Target: a volume per atom of 12.89 Å³ (tolerance 0.01 Å³) for CoNi2Cu3Sn2 (Pm), to be reached by adjusting the strain along [100] under uniaxial stress. Method PBEsol, code VASP. No settings other than -3, -1.5, 0, +1.5 and +3 % can be run.

At 0 %, the result is 12.97 Å³. The current value is too high. Since stretching a crystal usually gives it more volume, the next run uses -3 %, which gives 12.86 Å³. A linear estimate from the last two runs puts the target near -2.2 %. The next run is at -1.5 %, the closest setting available, and gives 12.91 Å³. The target, 12.89 Å³, lies between the results for -3 % and -1.5 %, which are adjacent settings. Both miss the tolerance. Closest: -1.5 % (12.91 Å³). A straight line between the two points gives about -2.1 %.

For reference, the runs described so far, in the order they were made:

| strain (%) | volume per atom (Å³) |
|---|---|
| 0 | 12.97 |
| -3 | 12.86 |
| -1.5 | 12.91 |